This record covers a search among 8 crystals of space group R-3 for a volume per atom of 15.780 Å³ within 0.900 Å³. The volume per atom of each candidate was calculated individually, using r2SCAN in VASP.

For all candidates, the mean atomic mass was available beforehand, as listed below.

| candidate | mean atomic mass (u) |
|---|---|
| Cu2WSnO6 | 53 |
| La2YGaO6 | 53 |
| Te | 128 |
| TaAl10Cu | 43 |
| LuSbO3 | 69 |
| RbSn2Sb3O12 | 49 |
| LiNbO3 | 30 |
| LaScB2Te6 | 97 |

The choice was guided by earlier results for crystals of space group R-3, among which a higher mean atomic mass mostly went with a larger volume per atom.

1. The search started with RbSn2Sb3O12, which gave 16.719 Å³.
2. To bring the value down, a lower mean atomic mass was needed. TaAl10Cu, at 43 u, was calculated and returned 15.578 Å³.

The requirement was met, and no further crystals were examined.